Finding the biaxial strain in the (001) plane that gives VW (Cmmm) a chosen density

The task: find the biaxial strain in the (001) plane at which VW (Cmmm) has a density of 12.930 g/cm³, to within 0.020 g/cm³. We compute with MACE-MPA-0 in MACE. Only -2, -1, 0, +1 and +2 % are available as settings for the runs.

We begin with 0 %. The result is 13.057 g/cm³. We know that stretching a crystal usually lowers its density. With the current value too high, this points to +2 %, which yields 12.819 g/cm³. A linear estimate puts the target at about +1.1 %. The closest available setting is +1 %, which yields 12.937 g/cm³. This matches the target 12.930 g/cm³ within the tolerance, so no further run is needed. The search uses three runs.

The table lists every run described above, in the order in which we make them.

```
strain (%)	density (g/cm³)
0	13.057
2	12.819
1	12.937
```